Task: determine the strain along [0001] under uniaxial stress for which the mean nearest-neighbour distance of Hf5CuSn3 (P6_3/mcm) equals 2.8055 Å to within 0.0010 Å, using PET-MAD-S 1.6 calculations in UPET 0.3.1. Only -2.4, -1.2, 0, +1.2 and +2.4 % may be used as settings for the runs.

Run 1 at 0 %: 2.7987 Å. So far the result is too low, and stretching a crystal usually moves its atoms apart. This points to +2.4 %, where we obtain 2.8125 Å. Linearly, the target would lie at about +1.2 %. The closest setting available is +1.2 %. It gives 2.8055 Å. That is close enough to the target, so we stop here.

The table below lists every run described above, in the order in which it was carried out.

```
strain (%)  mean nearest-neighbour distance (Å)
0                                        2.7987
2.4                                      2.8125
1.2                                      2.8055
```